Calculations with SevenNet-0 in SevenNet are used to find the biaxial strain in the (110) plane that gives Mg2ZnCdSe4 (P4/mmm) a density of 5.33 g/cm³, with a tolerance of 0.01 g/cm³. Runs are available at -2.25, -1.5, -0.75 and 0 % and at no intermediate or further settings.

The first calculation is done at 0 % and gives 5.24 g/cm³. It is known that stretching a crystal usually lowers its density. With the current value too low, this points to -1.5 % as the next setting. The run gave 5.33 g/cm³. Since this is close enough to 5.33 g/cm³, the search is complete.